### Which pressure gives LaCoO3 (cubic perovskite) the wanted mean nearest-neighbour distance

The mean nearest-neighbour distance of LaCoO3 (cubic perovskite) was to be brought to 2.0890 Å, within 0.0020 Å, by choosing the pressure. Each run used MACE-MPA-0 in MACE. Runs were possible only at 0, 2.5, 5, 7.5 and 10 GPa.

A first calculation at 0 GPa returned 2.1018 Å.

The last value came out too high. As pressure usually brings the atoms closer together, the appropriate side was clear, and 2.5 GPa produced 2.0899 Å. The result fell inside the tolerance, so no further runs were made. The search took two runs.